The task is to find the pressure at which Mg3Sb2 (P-3m1) has a longitudinal speed of sound of 4.42 km/s, to within 0.02 km/s. The longitudinal speed of sound is calculated with PBEsol in VASP 6.6.1. The available settings are 0, 1, 2 and 3 GPa, and no other values can be run.

A first run is made at 0 GPa, and it gives 4.15 km/s.

Next comes 2 GPa, which gives 4.43 km/s. It is chosen because the first run, made at the extreme setting, gave a value that was too low, so only settings on the opposite side are left to try. This meets the target of 4.42 km/s within the tolerance, and the search ends.